Calculations with PBEsol, performed in VASP, were used to establish at which biaxial strain in the (001) plane the volume per atom of SrSnO3 (I4/mcm) came to 13.546 Å³ within a tolerance of 0.050 Å³. The calculations were restricted to -3, -1.5, 0, +1.5 and +3 %, and no other settings were available.

A first calculation was carried out at -1.5 % and gave 13.008 Å³. The current value was too low, and because stretching a crystal usually gives it more volume, the search turned to the side this implied. At 0 % the result was 13.266 Å³.

Drawing a straight line through the two most recent results gave an estimate of about +1.6 %. At +1.5 %, the nearest setting available, the value was 13.538 Å³. As this was within the tolerance, the search stopped at that point.